**TiSi2 (Fddd) with the pressure varied to match a required lattice parameter b**

The exercise asked at which pressure the lattice parameter b of TiSi2 (Fddd) reached 8.179 Å, within 0.009 Å. Calculations with r2SCAN in GPAW 26.7.0 were used to answer it. Calculations were limited to the settings 0, 3, 6 and 9 GPa.

Starting at 0 GPa, we found 8.243 Å. The result so far was too high. Since pressure usually shortens the lattice parameters, the next run used 3 GPa, which gave 8.178 Å. The value was within the tolerance of the target, which ended the search. Interpolating between the runs, exactly 8.179 Å would have been reached at about 2.95 GPa.